**Crystals that contain copper: locating a crystal by its maximum zone-centre phonon frequency without LO shift**

Among 11 crystals that contain copper, I searched for a maximum zone-centre phonon frequency without LO shift of 264 cm⁻¹ within 10 cm⁻¹, running SevenNet-0 in SevenNet 0.13.0 for one candidate at a time. Earlier calculations give the following volumes per atom for the candidates:

```
candidate           volume per atom (Å³)
Mn3Cu3Sb2As (P3m1)                 18.15
Al3CoCu (P3m1)                     14.16
CuAgCl2 (P3m1)                     23.02
SrCuSO (Pmmm)                      17.68
MgCuO2 (Pmn2_1)                    12.01
Mg2Cu3O5 (Imm2)                    11.04
Mg2Cu3O5 (R3m)                     11.90
Co3Ni3Cu2 (P4mm)                   11.13
SrCaCu2Bi4 (P4mm)                  27.62
NaNiCuS2 (P3m1)                    16.77
Co2CuPd (P4mm)                     12.30
```

Earlier results for crystals that contain copper show that those with a larger volume per atom mostly have a lower maximum zone-centre phonon frequency without LO shift. That guides the choice here.

CuAgCl2 first: 253 cm⁻¹. Too low, so next a crystal with a smaller volume per atom: Mn3Cu3Sb2As (18.15 Å³), which gives 210 cm⁻¹. Mn3Cu3Sb2As breaks the expected trend, which shows that volume per atom does not account for everything. Since the value is too low, a smaller volume per atom is needed. NaNiCuS2, with 16.77 Å³, gives 269 cm⁻¹. That is close enough to 264 cm⁻¹ to be within the tolerance, so this crystal is the one sought.